## Worked example: choosing from crystals that contain silver by density

Which of 10 crystals that contain silver has a density of 7.86 g/cm³, to within 0.10 g/cm³? The density is calculated with PBE in SIESTA, one candidate at a time.

The table lists the candidates together with their mean atomic masses, which are already known.

\begin{tabular}{lrr}
\hline
candidate & structure & mean atomic mass (u) \\
\hline
CdAg3 & P6\_3/mmc & 109.00 \\
ScInAg2 & Heusler & 93.88 \\
BaAg2S2 & P-3m1 & 83.44 \\
Mg2AgBiO4 & Pmc2\_1 & 53.68 \\
Cu4AgPdSn2 & R3m & 88.24 \\
CdAgPO4 & Cmcm & 45.04 \\
NbAg3S4 & P-43m & 68.09 \\
AlNiCuAg & F-43m & 64.27 \\
GaCd4AgO6 & P2/m & 60.27 \\
ScAg & CsCl type & 76.41 \\
\hline
\end{tabular}

We are guided by earlier results for crystals that contain silver: within this group, a higher mean atomic mass mostly goes with a higher density.

We begin with Mg2AgBiO4, and its density is found to be 6.36 g/cm³. The result is below the target. The next candidate should have a higher mean atomic mass, and NbAg3S4, at 68.09 u, gives 4.07 g/cm³. The result for NbAg3S4 moved away from the target, against the rule of thumb, so the mean atomic mass is not all that counts. The search goes on. To bring the value up, we move to CdAg3, whose mean atomic mass of 109.00 u is higher. Its result is 9.93 g/cm³. Drawing a straight line through the two most recent results, we expect the target near a mean atomic mass of 94.55 u. The closest remaining candidate is ScInAg2, at 93.88 u, which yields 7.91 g/cm³. With this result we have found the crystal sought, and the search ends.